At which biaxial strain in the (100) plane does NaLiCl2O8 (Amm2) attain a minimum direct gap of 5.806 eV, to within 0.010 eV? This was determined from PBE+D3 calculations performed with CP2K. The crystal structures had previously been relaxed with PBE. Calculations are available only at the following settings: -2.4, -1.2, 0, +1.2 and +2.4 %.

An initial calculation at 0 % yields 5.643 eV.

The value falls short of the target. To establish the direction of change, a second calculation was performed at −1.2 %, yielding 5.729 eV.

Drawing a straight line through the two most recent runs gives an estimate of about −2.3 %. The nearest setting available is −2.4 %, which yields 5.805 eV.

The result is within the tolerance, so no further runs were required.